## Crystals that contain chlorine and their refractive indices: finding the one we needed

The search ran over 12 crystals that contain chlorine, looking for a refractive index of 1.89 within 0.01. Candidates were calculated one after another with r2SCAN+D3(BJ) in the unnamed plane-wave code.

From earlier calculations we already had the band gap of each candidate, listed below.

| candidate | structure | band gap (eV) |
|---|---|---|
| AsCl5 | P2_1/c | 1.837 |
| SrClF | P4/nmm | 6.490 |
| Ag4Br3Cl | P-43m | 1.532 |
| ScBr2Cl | Pm | 2.781 |
| SrCl2 | fluorite | 5.985 |
| CaClF | P4/nmm | 6.277 |
| NbCl5 | P2_1/c | 2.406 |
| AgCl | zinc blende | 1.621 |
| LaScBr4Cl2 | Pm | 2.668 |
| CdCl2 | R-3m | 4.160 |
| CdCl2 | CdI2 type | 4.252 |
| Ag4BrCl3 | P-43m | 1.588 |

Among crystals that contain chlorine, earlier results showed a larger band gap mostly going with a lower refractive index, and that guided which candidate we picked. First up was NbCl5. Its refractive index was 1.80. Since the result was below the target, we moved to a smaller band gap and took Ag4Br3Cl (1.532 eV), which gave 1.98. From the last two results, a straight line gave about 1.969 eV as the band gap to aim for. Among the remaining crystals AsCl5 was closest, at 1.837 eV, and it gave 1.71. The linear estimate from the last two results gave a band gap of about 1.634 eV for the target. Nearest among the rest was AgCl, at 1.621 eV, with a result of 1.89. That matched 1.89, which made this the crystal we had been after.